Finding the biaxial strain in the (001) plane that gives Ge3Sn3N8 (Pm) a target minimum direct gap

For Ge3Sn3N8 (Pm), we look for the biaxial strain in the (001) plane giving a minimum direct gap of 0.71 eV, accepting results within 0.01 eV. The calculations use PBEsol in VASP. Runs are possible at 0, +1, +2 and +3 % and at no other setting.

The first run, at +1 %, gives 0.75 eV. Too high. A single run cannot indicate the direction of change, so we try 0 % next, which gives 0.77 eV. The last two runs, joined by a straight line, point to about +3.0 %. Running at the nearest available setting, +3 %, gives 0.67 eV. A linear estimate from the last two results puts the target at roughly +1.8 %, so the next run is at +2 %. It gives 0.72 eV. This meets the target of 0.71 eV within the tolerance, which concludes the search.

The following table records each of the runs in turn, from first to last.

| strain (%) | minimum direct gap (eV) |
|---|---|
| 1 | 0.75 |
| 0 | 0.77 |
| 3 | 0.67 |
| 2 | 0.72 |